Which biaxial strain in the (010) plane gives B6PN5 (Cm) an in-plane stress of −10.1 GPa, within 2.0 GPa? Each run is a PBEsol calculation in VASP. Only the settings -2, -1, +1 and +2 % are open for runs.

First run at −2 %: −18.2 GPa.

The last result is too low, and more stretching needs more tensile stress. The next run therefore uses −1 % and gives −8.8 GPa. This meets the target within the tolerance, and no further runs are needed.